### Finding the share of Al replaced by In that gives Al2GaAsP2 (Cm) a target Young's modulus

We look for the share of Al replaced by In at which Al2GaAsP2 (Cm) has a Young's modulus of 88.3 GPa, within 1.0 GPa, using PBEsol calculations in the unnamed plane-wave code. Calculations are available only at the following settings: 0, 25, 50, 75 and 100 %.

A first calculation at 75 % yields 94.5 GPa.

The result exceeds the target. A second run at 50 %, needed to find the direction, yields 100.3 GPa.

The direction was wrong. Going to the other side, to 100 %, gives 88.7 GPa.

The search is complete, since the result now meets the target of 88.3 GPa within the tolerance. It used three runs.